I want the strain along [1-100] under uniaxial stress that brings the band gap of Li8GeO6 (P6_3cm) to 3.828 eV, within 0.005 eV, and I find it through LDA calculations in the unnamed code. In this workflow I am limited to the settings 0, +1.5, +3 and +4.5 %.

The run at 0 % comes first and gives 3.861 eV. Because the first run, at the end of the range, gave a value that was too high, I could only move in one direction. I chose +1.5 % and obtained 3.827 eV. The search is complete after two runs, as the result falls within the tolerance.